The question is which pressure brings the mean nearest-neighbour distance of In3CuAg2Au9 (P3m1) to 2.685 Å within 0.003 Å. It is answered by runs with PBE in SIESTA 5.4.2. Results can be obtained at 0, 2, 4, 6 and 8 GPa only.

The first run is at 6 GPa and gives 2.696 Å. So far the value is too high. It is known that pressure usually brings the atoms closer together. This points to 8 GPa as the next setting. The result is 2.683 Å. This lies within the tolerance. The search ends after two runs.